**Sr2TiSnO6 (I4/m): setting the band gap by strain along [001] under uniaxial stress**

This section looks for the strain along [001] under uniaxial stress that brings the band gap of Sr2TiSnO6 (I4/m) to 2.98 eV within 0.01 eV. Each run is an LDA calculation in SIESTA. Runs can only be done at the following settings: -0.75, 0, +0.75 and +1.5 %.

Starting at 0 %, we obtain 3.04 eV.

Since the value is too high and one run gives no direction, we try +1.5 % next, which gives 2.98 eV.

That is close enough to 2.98 eV, and the search ends after two runs.